### Search over strain along [0001] under uniaxial stress for a given volume per atom in Si3N4 (P6_3/m)

Calculations with PBE in VASP serve to determine the strain along [0001] under uniaxial stress at which Si3N4 (P6_3/m) reaches a volume per atom of 10.655 Å³, within 0.010 Å³. Calculations can be carried out only at the following settings: 0, +0.8, +1.6 and +2.4 %.

The search starts at 0 %, which gives 10.620 Å³.

It is known that stretching a crystal usually gives it more volume. With the current value too low, the search moves to +1.6 %, and the run returns 10.728 Å³.

Drawing a straight line through the last two results points to about +0.52 %. At +0.8 %, the nearest setting available, the result is 10.674 Å³.

The search ends without a match. Settings 0 % and +0.8 % are neighbours, and their results bracket the target of 10.655 Å³, yet both fall outside the tolerance. Of the two, +0.8 % comes closest at 10.674 Å³. Linear interpolation places the target at about +0.52 %.